Tuning the volume per atom of GeTe (R3m) by biaxial strain in the (11-20) plane

The question here is which biaxial strain in the (11-20) plane gives GeTe (R3m) a volume per atom of 26.43 Å³, within 0.06 Å³, and we settled it with PBEsol calculations in GPAW. Calculations are available only at 0, +1, +2 and +3 %, so the answer is limited to these settings.

We started at 0 %, which gives 25.99 Å³.

Given that stretching a crystal usually gives it more volume, a value that is too low points toward +2 %, and the run there gave 26.81 Å³.

By a linear estimate from the last two results the target lies near +1.1 %, so the next run was at +1 %, the closest available, giving 26.40 Å³.

The result falls within the tolerance, so no further runs are needed. In total the search took three runs.